### Finding the strain along [001] under uniaxial stress that gives Al2In4SbP5 (Pm) a chosen mean nearest-neighbour distance

For Al2In4SbP5 (Pm), we want to find the strain along [001] under uniaxial stress at which the mean nearest-neighbour distance comes to 2.4601 Å, within 0.0010 Å. We answer this with calculations using PBE+D3(BJ) in CP2K 2026.2. Only the following settings are open to us for calculations: -4.5, -3, -1.5 and 0 %. Any answer must come from one of these.

Our first calculation is at 0 %, and the result is 2.4699 Å.

At this point the result is too high. Here a basic fact helps us: stretching a crystal usually moves its atoms apart. Following it, we choose -1.5 % for the next run and obtain 2.4605 Å.

This is within the tolerance, so we stop. In total the search needed two runs.